The task is to find the thickness of a film with (10-10) faces that gives AlSb (wurtzite) an ionisation energy of 5.07 eV within 0.02 eV. Each run is a PBE calculation in SIESTA. Only 3.8, 7.6, 11.4 and 15.2 Å are available as settings for the runs.

At 11.4 Å, the first calculation gives 4.69 eV. Too low, and one result says nothing about the direction. The next run, at 15.2 Å, gives 4.65 eV. Since the result moved the wrong way, the search turns around to 7.6 Å. The value there is 4.77 eV. The direction was right, but the step was too small. Going further to 3.8 Å gives 5.07 eV. That is within the tolerance, so the search stops here.

Below is each run in turn, in the same order as in the text above.

```json
[
  {"thickness (Å)": 11.4, "ionisation energy (eV)": 4.69},
  {"thickness (Å)": 15.2, "ionisation energy (eV)": 4.65},
  {"thickness (Å)": 7.6, "ionisation energy (eV)": 4.77},
  {"thickness (Å)": 3.8, "ionisation energy (eV)": 5.07}
]
```